The uniaxial stress of HfS2 (CdI2 type) is to reach −0.55 GPa within 0.05 GPa. The strain along [0001] under uniaxial stress needed is found by calculations with HSE06+D3 in VASP. Runs are possible only at -2, -1, +1 and +2 %.

The first run, at −1 %, gives −0.26 GPa.

The result is too high, and more stretching needs more tensile stress. The search therefore continues with −2 %, giving −0.57 GPa. That matches −0.55 GPa within tolerance, and the search stops here, after two runs.